Adjusting the biaxial strain in the (001) plane to obtain the required in-plane stress in Si4Ge3SnC2 (Cm)

The question addressed here is which biaxial strain in the (001) plane gives Si4Ge3SnC2 (Cm) an in-plane stress of −1.829 GPa, to within 0.300 GPa. Runs are carried out with GFN1-xTB in tblite. Only the settings -2, -1, +1 and +2 % are available for these runs.

The first run, at +1 %, gives 1.674 GPa. The value so far is too high. Since more stretching needs more tensile stress, the next setting lies on the side this indicates, and −1 % gives −1.747 GPa. The result is within tolerance, which concludes the search.